The aim was to find, among 11 films that contain aluminium, one whose minimum direct gap is 0.481 eV to within 0.060 eV. I used PBEsol in VASP and calculated one candidate at a time. Values of the mean nearest-neighbour distance from earlier calculations are available for all candidates. They are listed here.

| candidate | crystal structure | film | mean nearest-neighbour distance (Å) |
|---|---|---|---|
| AlInAsP(010) | Pm | 6.1 Å | 2.43 |
| Al2SbP(11-20) | P3m1 | 6.1 Å | 2.42 |
| AlAs(110) | zinc blende | 6.0 Å | 2.45 |
| Al5SbAs2P2(010) | Imm2 | 4.0 Å | 2.38 |
| YScAlN3(11-20) | P3m1 | 4.8 Å | 2.05 |
| YAlO3(11-20) | – | 8 Å, O at the surface | 1.93 |
| Al2Ga2InP5(11-20) | R3m | 3.9 Å | 2.31 |
| Sc3Al2N5(100) | C2/m | 13.2 Å | 2.03 |
| Al2GaP3(010) | Imm2 | 11.6 Å | 2.35 |
| AlGaAsP(11-20) | – | 8 Å, P at the surface | 2.38 |
| Al5AsP2N2(11-20) | R3m | 3.6 Å | 2.08 |

I relied on a trend seen in earlier results for films that contain aluminium: where the mean nearest-neighbour distance is larger, the minimum direct gap mostly falls.

For the first candidate, YAlO3(11-20), the minimum direct gap is 3.987 eV. Since the result is too high, the next candidate has a larger mean nearest-neighbour distance. I chose AlAs(110) (2.45 Å), which gives 0.520 eV. This is the crystal sought, with a value that matches 0.481 eV within the tolerance.